**Search over biaxial strain in the (100) plane for a target minimum direct gap of TaSbO5 (Pm)**

For TaSbO5 (Pm), I searched for the biaxial strain in the (100) plane that brings the minimum direct gap to 2.000 eV ± 0.040 eV. All runs used LDA in VASP. The available settings are limited to -1.6, -0.8, 0, +0.8 and +1.6 %, and I have no runs at any other value.

At −1.6 %, the first result was 2.601 eV.

Because the first result was too high at the extreme setting, only one side of the range is left to search. I took 0 % next and obtained 2.216 eV.

A straight line through the last two runs reaches the target at about +0.90 %. The nearest available setting is +0.8 %, which gave 2.015 eV.

The result lies within the tolerance of the target, so no further runs are needed.